The question was at which biaxial strain in the (0001) plane the band gap of Li4NCl (R-3m) would come to 2.73 eV, with a tolerance of 0.01 eV. Calculations with HSE06@PBE in GPAW were used to answer it. All structures used here had first been relaxed with PBEsol. Only the settings -3, -2, -1 and 0 % were accessible to the calculations.

At 0 %, the first calculation gave 2.86 eV. The first result, obtained at the end of the available range, was too high. Only one direction was left to search, and −2 % was tried next. It gave 2.79 eV. Drawing a straight line through the last two results gave about −3.7 % for the target. The run at −3 %, the nearest possible setting, gave 2.74 eV. This was close enough to the target, and we stopped the search at that point.